The task is to find, among 14 crystals that contain bromine, one whose maximum zone-centre phonon frequency without LO shift equals 283.65 cm⁻¹ within 20.00 cm⁻¹. Calculations with PBEsol in SIESTA 5.4.2 are done one candidate at a time. For each candidate, the bulk modulus has already been calculated. We collect these values here.

| candidate | structure | bulk modulus (GPa) |
|---|---|---|
| CsKBr2 | P-3m1 | 14.63 |
| Sr2H2BrCl | P4mm | 40.97 |
| TlSbPBr | R3m | 35.95 |
| La2Br3Cl3 | P-6 | 34.66 |
| Bi4PBrO4 | C2/m | 68.08 |
| Cs2Pb2I3Br3 | Cmmm | 18.49 |
| BaNa2BrN | P4/mmm | 31.19 |
| Na4LiBr5 | I4/mmm | 22.88 |
| NaBr | rock salt | 22.11 |
| Li4BrN | R-3m | 41.46 |
| Li4BrCl3 | R-3m | 32.69 |
| Li6BrClO2 | P4/mmm | 54.58 |
| Ca2PBr | R-3m | 37.87 |
| La2Br3F3 | P-6 | 59.28 |

We draw on earlier results for crystals that contain bromine. In these, a higher bulk modulus usually comes with a higher maximum zone-centre phonon frequency without LO shift. The search is guided accordingly.

1. The first candidate is CsKBr2. Its maximum zone-centre phonon frequency without LO shift comes out as 130.12 cm⁻¹.
2. The value is too low. A higher bulk modulus is called for, so NaBr comes next (22.11 GPa). The result is 142.29 cm⁻¹.
3. The result lies below the target. We therefore turn to a crystal with a higher bulk modulus: BaNa2BrN, at 31.19 GPa. Its value is 344.70 cm⁻¹.
4. Too high. We move to a lower bulk modulus and select Na4LiBr5, with 22.88 GPa. There the value is 270.60 cm⁻¹.

This is the crystal we were looking for.